For C (single layer), the biaxial strain in its plane was varied to bring the mean nearest-neighbour distance to 1.4595 Å, within 0.0030 Å. Each run was a SevenNet-0 calculation in SevenNet 0.13.0. For this question, the available settings were -1.2, 0, +1.2 and +2.4 %, and each run used one of these values.

The first run, at 0 %, gave 1.4248 Å.

At this point the value was too low. From physics, stretching a crystal usually moves its atoms apart. Following this, +2.4 % was run next and gave 1.4590 Å.

As this was close enough to 1.4595 Å, the search was finished.